C (diamond): the biaxial strain in the (001) plane for a given strain normal to the plane

This search looks for the biaxial strain in the (001) plane that gives C (diamond) a strain normal to the plane of −0.169 % ± 0.040 %. The runs are made with RPBE in ABINIT. Runs are possible only at -1.6, -0.8, +0.8 and +1.6 %.

The first run, at −0.8 %, gives 0.185 %. So far the value is too high. It is known that a crystal that is stretched in a plane usually gets thinner across it. This points to +1.6 % as the next setting. The result is −0.356 %. The linear estimate from the last two runs is about +0.77 %. The next run uses the nearest available setting, +0.8 %, and gives −0.183 %. This meets the target of −0.169 %. The search took three runs.

The runs, in the order in which they were made, are as follows.

```
strain (%)  normal strain (%)
−0.8                    0.185
1.6                    −0.356
0.8                    −0.183
```